# Finding the biaxial strain in the (001) plane that gives Zr3Hf2O10 (I4/mmm) a chosen volume per atom

The task is to find the biaxial strain in the (001) plane at which Zr3Hf2O10 (I4/mmm) has a volume per atom of 10.90 Å³, within 0.03 Å³. Calculations with PBEsol, run in VASP 6.6.1, provide the answer. The available runs cover -1, 0, +1 and +2 % and nothing in between.

A first run at 0 % returns 10.72 Å³. It is known that stretching a crystal usually gives it more volume. With the current value too low, the search moves to +2 % and obtains 11.07 Å³.

The last two results, joined by a straight line, suggest about +1.0 %. At +1 %, the nearest setting on offer, the value is 10.90 Å³. With the target reached within the tolerance, no further runs are needed. In total the search took three runs.